Finding the strain along [001] under uniaxial stress that gives W2Mo5 (C2/m) the mean nearest-neighbour distance we want

At what strain along [001] under uniaxial stress does the mean nearest-neighbour distance of W2Mo5 (C2/m) reach 2.712 Å, to within 0.002 Å? In this example we answer that question with PBEsol calculations in GPAW. We are limited to a fixed set of settings here, namely -1.5, -1, -0.5 and 0 %, so no other values can be chosen.

Starting at −0.5 %, we obtain 2.703 Å. So far the value is too low. Since stretching a crystal usually moves its atoms apart, the next setting to try is 0 %, which gives 2.713 Å. This is within the tolerance, so the search ends here. Interpolating between the runs we have made, exactly 2.712 Å corresponds to about −0.050 %.